This search looks for the strain along [1-100] under uniaxial stress at which the transverse strain of Li13Sn5 (P-3m1) comes to 0.16 %, within 0.04 %, using PET-OMAD-S in UPET. For this question, the workflow performs runs at -1.6, -0.8, +0.8 and +1.6 % and at no intermediate setting.

The search begins at −1.6 %, with a result of 0.35 %.
Because a crystal that is stretched in one direction usually shrinks across it, a result that is too high points to −0.8 % as the next setting. That run gives 0.17 %.
The result matches the target of 0.16 % within the tolerance, and the search stops after two runs.